The aim of this search is the biaxial strain in the (100) plane that brings the in-plane stress of LaAgSb2 (P4/nmm) to 1.087 GPa within 0.200 GPa. All runs use PET-OMAD-S in UPET. My runs are restricted to -2.4, -1.2, +1.2 and +2.4 %.

At -1.2 % I get -1.271 GPa. The value so far was too low. Since more stretching needs more tensile stress, I moved to +1.2 %, on the side this points to, and obtained 1.059 GPa. That is close enough to the target of 1.087 GPa, and the search ends here.